# Finding the biaxial strain in the (001) plane that gives Be2GeSnAs4 (I-4) the wanted mean nearest-neighbour distance

The aim is to find the biaxial strain in the (001) plane at which Be2GeSnAs4 (I-4) reaches a mean nearest-neighbour distance of 2.3526 Å, to within 0.0010 Å. We use PET-OMat-S calculations, run in UPET. Calculations are only available at the following settings: -1, 0, +1 and +2 %.

The starting point is 0 %, with a result of 2.3439 Å. The value so far is too low. Since stretching a crystal usually moves its atoms apart, the next setting to try is +2 %, which gave 2.3615 Å. A straight line through the last two runs reaches the target at about +1.0 %. The nearest available setting is +1 %, which gives 2.3526 Å. That is within the tolerance, so the search stops here.